# Dependence of the lattice parameter a of AlRh (CsCl type) on pressure

The question was at which pressure the lattice parameter a of AlRh (CsCl type) comes to 2.967 Å, within 0.003 Å. We answered it with PET-MAD-S 1.6 calculations in UPET. Calculations are available only at 0, 2.5, 5, 7.5 and 10 GPa.

The initial run at 0 GPa resulted in 2.981 Å. So far the result is too high. It is known that pressure usually shortens the lattice parameters. The search therefore moves to 2.5 GPa. There the value is 2.967 Å. This lies within the tolerance of the target value. No further runs are needed.